So for SnO2 (rutile), we're looking for the thickness of a film with (100) faces where the electron affinity comes out at 6.03 eV, within 0.02 eV. The runs are HSE06@PBE, done in GPAW 26.7.0. Before these runs, the structures had already been relaxed, using PBEsol. Runs are possible at 4.8, 7.2, 9.5 and 11.9 Å. That's the full list.

The first run is at 9.5 Å, and it gives 6.25 eV. We're above the target. Which way to move? One run can't say. So we try 7.2 Å, and get 6.15 eV.

That step went the right way, but not far enough. So we go further, to 4.8 Å. We get 6.02 eV. That is inside the tolerance. We end the search after three runs.

Here is the full list of runs, in the order they were done.

```
thickness (Å)	electron affinity (eV)
9.5	6.25
7.2	6.15
4.8	6.02
```